# Screening crystals that contain silicon by their refractive index

We wish to identify which of 15 crystals that contain silicon comes within 0.050 of a refractive index of 1.563. Each candidate is calculated separately in Quantum ESPRESSO 7.5 with PBEsol. We start from earlier calculations, which provide the minimum direct gap of each candidate. The following table summarizes them.

| candidate | structure | minimum direct gap (eV) |
|---|---|---|
| HfSiGe4N8 | R3m | 1.908 |
| SiO2 | fluorite | 1.914 |
| Si3SnO8 | Cmmm | 3.369 |
| HfSi4GeN8 | F-43m | 3.170 |
| Zr3Si3N8 | R3 | 2.423 |
| TiSi4GeN8 | F-43m | 3.126 |
| ZrHfSi2O8 | I-4m2 | 5.157 |
| SiO2 | P6_222 | 5.803 |
| Si5SnN8 | R-3m | 2.427 |
| Hf2TiSiO8 | I-4m2 | 3.812 |
| GeSiC2 | P-4m2 | 1.754 |
| ZrSi3O8 | Cmmm | 2.877 |
| Ag2SiF6 | Fm-3m | 2.546 |
| K2SiF6 | Fm-3m | 7.478 |
| SiO2 | Pna2_1 | 5.707 |

Earlier results for crystals that contain silicon show that those with a larger minimum direct gap mostly have a lower refractive index. We use this trend to guide our choice. We begin with Ag2SiF6. Its refractive index comes out as 1.643. The result exceeds the target. Following the rule of thumb, we move to a larger minimum direct gap and calculate TiSi4GeN8, whose minimum direct gap is 3.126 eV. The result is 2.612. Against our expectation, TiSi4GeN8 takes us further from the target. Evidently the minimum direct gap does not determine the result on its own. Since the value is too high, the next candidate should have a larger minimum direct gap. We take K2SiF6 (7.478 eV) and find 1.385. The result falls short of the target. Following the rule of thumb, we move to a smaller minimum direct gap and calculate SiO2 (P6_222), whose minimum direct gap is 5.803 eV. The result is 1.542. With this result we have found the crystal we were looking for, and no further candidates need to be examined.